The search covers 12 crystals of the Cu3Au type for an elastic constant C12 of 42 GPa ± 10 GPa. Each candidate is calculated separately with LDA in SIESTA 5.4.2.

Earlier calculations provide the following volumes per atom for the candidates.

```
candidate  volume per atom (Å³)
PdIr3                      13.9
Mg3Bi                      23.1
HfZn3                      14.8
Au3Sn                      18.2
ZnAu3                      16.0
Mg3Sb                      21.8
Fe3Sn                      12.8
FeNi3                      10.2
NbZn3                      13.9
NiPd3                      13.2
PtW3                       15.1
Ni3Pt                      11.3
```

Earlier results for crystals of the Cu3Au type mostly pair a larger volume per atom with a lower elastic constant C12. The next candidate is chosen on that basis. ZnAu3 is calculated first and gives 171 GPa. Mg3Sb follows, chosen for its larger volume per atom of 21.8 Å³. Result: 40 GPa. This is close enough to 42 GPa. The crystal sought has been found after two runs.